The aim is to find, among 12 crystals that contain indium, one with a mean nearest-neighbour distance of 2.28 Å, within 0.02 Å. Candidates are calculated one at a time with TM in VASP 6.6.1.

Known values of mean atomic mass for all candidates are as follows.

| candidate | mean atomic mass (u) |
|---|---|
| LiInC (half-Heusler) | 44.6 |
| Al3InSe4 (Pm-3m) | 64.0 |
| LuAl2InO6 (P4/mmm) | 44.0 |
| ScIn2N3 (Immm) | 52.8 |
| TiIn (Pmma) | 81.3 |
| LiInS2 (I-42d) | 46.5 |
| InAs (wurtzite) | 94.9 |
| InAgS2 (I-42d) | 71.7 |
| LiInSe2 (R-3m) | 69.9 |
| In3P2N (I-4m2) | 70.1 |
| InP (zinc blende) | 72.9 |
| InNiSn (half-Heusler) | 97.4 |

Guiding the choice here is a trend from earlier results for crystals that contain indium, in which a higher mean atomic mass mostly comes with a larger mean nearest-neighbour distance.

The first candidate is InAs, with a mean nearest-neighbour distance of 2.63 Å. Since the result is too high, LiInSe2 is chosen for its lower mean atomic mass (69.9 u). It gives 2.75 Å. Contrary to the rule of thumb, the value for LiInSe2 is further from the target, so more than mean atomic mass matters. The search proceeds. Since the result is too high, LuAl2InO6 is chosen for its lower mean atomic mass (44.0 u). It gives 1.98 Å. The last two results, joined by a straight line, suggest a mean atomic mass near 54.1 u. Next is ScIn2N3 (52.8 u), the closest remaining, with 2.28 Å. With the target of 2.28 Å met within the tolerance, this crystal is the one that was looked for.